Sr2ZrTiO6 (I4/m): reaching a set uniaxial stress by adjusting strain along [001] under uniaxial stress

The question for Sr2ZrTiO6 (I4/m) is at which strain along [001] under uniaxial stress its uniaxial stress reaches 1.24 GPa, within 0.30 GPa. I am answering it with PBEsol calculations in the unnamed code. My runs are restricted to -1, -0.5, +0.5 and +1 %.

At -0.5 % I get -1.48 GPa.

The value so far was too low. Since more stretching needs more tensile stress, I moved to +0.5 %, on the side this points to, and obtained 1.41 GPa.

This meets the target within the tolerance, so I concluded the search after two runs.

Interpolated between my runs, a value of exactly 1.24 GPa corresponds to roughly +0.441 %.